**Selecting a crystal with a target work function from films with (010) faces that contain antimony**

Which of 12 films with (010) faces that contain antimony reaches a work function of 4.462 eV, within 0.060 eV? To answer this, the work function is calculated with PBE in VASP 6.6.1, one candidate after another. For each of the candidates, the mean nearest-neighbour distance is known from previous calculations, as summarised in the table that follows.

| candidate | crystal structure | film | mean nearest-neighbour distance (Å) |
|---|---|---|---|
| Ba4Al2SbP(010) | – | 10 Å, P at the surface | 3.039 |
| GaInSb2(010) | Cm | 11.6 Å | 2.918 |
| KSb(010) | P2_1/c | 17.7 Å | 3.214 |
| NiSb2(010) | Pnnm | 12.7 Å | 2.527 |
| GaInSbAs(010) | Pmm2 | 19.8 Å | 2.645 |
| Fe2Sb3As(010) | – | 13 Å, As at the surface | 2.469 |
| InAlSb2(010) | Cm | 8.6 Å | 2.819 |
| CaSb2(010) | – | 9 Å, Ca at the surface | 3.011 |
| CaCdSb4(010) | – | 9 Å, Cd at the surface | 2.935 |
| Na4VSbAs4(010) | I222 | 10.5 Å | 2.642 |
| CrSb2(010) | Pnnm | 3.4 Å | 2.824 |
| GeSnSb2Te5(010) | Cm | 9.3 Å | 2.887 |

Among films with (010) faces that contain antimony, a larger mean nearest-neighbour distance has mostly gone together with a smaller work function in earlier results, which provides a guide for the search. The first candidate is Na4VSbAs4(010), and its work function is calculated to be 3.716 eV. The result is too low, so a candidate with a smaller mean nearest-neighbour distance is needed, and Fe2Sb3As(010), at 2.469 Å, gives 4.585 eV. From a straight line through the last two results, the target should correspond to a mean nearest-neighbour distance of roughly 2.493 Å, and the nearest remaining candidate, NiSb2(010) with 2.527 Å, gives 4.491 eV. NiSb2(010) meets the target with 4.491 eV, and the search ends after three runs.